### Tuning the density of MgO (rock salt) by biaxial strain in the (111) plane

Calculations with PBE in VASP were used to determine the biaxial strain in the (111) plane for which MgO (rock salt) reaches a density of 3.401 g/cm³, within 0.009 g/cm³. The available runs are restricted to -1.6, -0.8, 0, +0.8 and +1.6 %, and intermediate settings were not computed.

Starting at -0.8 %, we obtain 3.542 g/cm³.

The value so far is too high, and since stretching a crystal usually lowers its density, the next run moved to 0 %, which gave 3.495 g/cm³.

From a straight line through the two latest points, the target should lie at about +1.60 %. The closest setting, +1.6 %, gives 3.404 g/cm³.

The target, 3.401 g/cm³, is thus reached within the tolerance after three runs, and the search ends.

All of these runs are collected in the following table in the order in which they were carried out.

```
strain (%),density (g/cm³)
-0.8,3.542
0,3.495
1.6,3.404
```